Which of 11 single layers that contain sulfur has an effective electron mass of 0.50 mₑ, within 0.01 mₑ? Candidates are calculated one after another with r2SCAN+D3(BJ) in GPAW. Earlier calculations give the band gap of each candidate, as listed below.

| candidate | band gap (eV) |
|---|---|
| GeSn3S8 | 1.5 |
| Ga2In2Se3S | 2.2 |
| WMoS4 | 1.8 |
| HfS2 | 1.7 |
| Ga4Se3S | 2.6 |
| PtSnS4 | 1.4 |
| GaInS3 | 2.7 |
| MoS2 | 1.7 |
| NbSeSBr2 | 1.5 |
| SiS2 | 2.1 |
| W3MoTeS7 | 1.8 |

Among single layers that contain sulfur, a larger band gap has mostly gone with a smaller effective electron mass in earlier results, and the search uses this to choose.

The first candidate is GaInS3, with an effective electron mass of 0.41 mₑ. Since the result falls short of the target, Ga4Se3S follows, its band gap being smaller at 2.6 eV. The result is 0.28 mₑ. Contrary to the rule of thumb, Ga4Se3S lands further from the target. Other factors besides band gap play a part. With the result too low, SiS2 is chosen for its smaller band gap of 2.1 eV. It returns 0.28 mₑ. The value is below the target. A candidate with a smaller band gap, GeSn3S8 at 1.5 eV, gives 0.39 mₑ. Since the result falls short of the target, PtSnS4 follows, its band gap being smaller at 1.4 eV. The result is 0.50 mₑ. The search ends here, since this crystal meets the target of 0.50 mₑ.